This search covers 11 crystals of four elements. The goal is an effective hole mass of 0.463 mₑ, within 0.030 mₑ. Each candidate is calculated in turn with PBE+D3(BJ) in the unnamed code.

The following values of the band gap were calculated earlier. There is one per candidate.

| candidate | band gap (eV) |
|---|---|
| WMoTe2Se2 (P-6m2) | 0.53 |
| In8TeSe6S (Cm) | 0.30 |
| InB5P3N3 (Amm2) | 0.43 |
| AlB3PN3 (Pmm2) | 1.46 |
| AlB5P3N3 (Amm2) | 0.53 |
| CdHgH3F (Amm2) | 1.23 |
| LiSiH3O3 (Pna2_1) | 4.64 |
| LaBiI2O2 (P4mm) | 1.65 |
| GaB5P3N3 (Amm2) | 0.51 |
| GaB3P2N2 (Pmm2) | 0.54 |
| La3YI4O4 (I4mm) | 3.25 |

Among crystals of four elements, a larger band gap usually goes with a larger effective hole mass. The search uses this to pick the next candidate.

The first crystal tried is La3YI4O4, with an effective hole mass of 0.640 mₑ. This lies above the target. Next is LaBiI2O2, whose band gap is smaller, at 1.65 eV. Its result is 0.760 mₑ. This goes against the rule of thumb. LaBiI2O2 moved the result away from the target. Factors other than the band gap play a part. Since the value is too high, the next candidate should have a smaller band gap. That is AlB3PN3, at 1.46 eV, and it yields 0.792 mₑ. The result for AlB3PN3 moved away from the target, against the rule of thumb. So the band gap is not all that counts. The search goes on. We're above the target, so we pick GaB3P2N2, whose band gap of 0.54 eV is smaller. That gives 0.355 mₑ. This lies below the target. Next is CdHgH3F, whose band gap is larger, at 1.23 eV. Its result is 0.482 mₑ. This matches the target of 0.463 mₑ within the tolerance. The search ends with this crystal.